# Crystals of space group P-3m1: screening for a target electronic permittivity

Of 9 crystals of space group P-3m1, the one whose electronic permittivity equals 8.67 to within 0.20 is to be identified. Calculations are done singly, with PBEsol using Quantum ESPRESSO 7.5. The table below lists the minimum direct gap of the candidates, taken from previous calculations.

```
candidate  minimum direct gap (eV)
SrMg2Sb2                      1.54
KAu3Se2                       1.37
Rb3BrCl2                      4.43
K3NaCr2O8                     3.00
BaMg2P2                       1.70
K3BrCl2                       4.53
Na3BrCl2                      4.17
Cs3BrCl2                      4.56
Cs3As2Cl9                     2.40
```

Previous results for crystals of space group P-3m1 point to an opposing tendency, namely that a larger minimum direct gap mostly accompanies a lower electronic permittivity. This informs the choice. Starting with Na3BrCl2, the result was 2.71. The result falls short of the target. The next candidate is therefore BaMg2P2, whose minimum direct gap is smaller at 1.70 eV. Its result was 8.65. This identifies the crystal in question, and no further candidates were examined.